Here we're looking for the strain along [001] under uniaxial stress that gives MgO (rock salt) a lattice thermal conductivity at 300 K of 57.6 W/(m K), within 0.4 W/(m K). The calculations are done with PBEsol in VASP 6.6.1. The runs are limited to -1.6, -0.8, 0, +0.8 and +1.6 %, with nothing in between.

We start at +0.8 % and get 53.3 W/(m K). That's too low, and from one run we can't tell which way to go, so we try 0 %. It gives 56.1 W/(m K). A straight line through the last two runs hits the target at about -0.43 %. The nearest setting we can use is -0.8 %, which gives 57.6 W/(m K). That lands inside the tolerance around the target of 57.6 W/(m K), so we stop.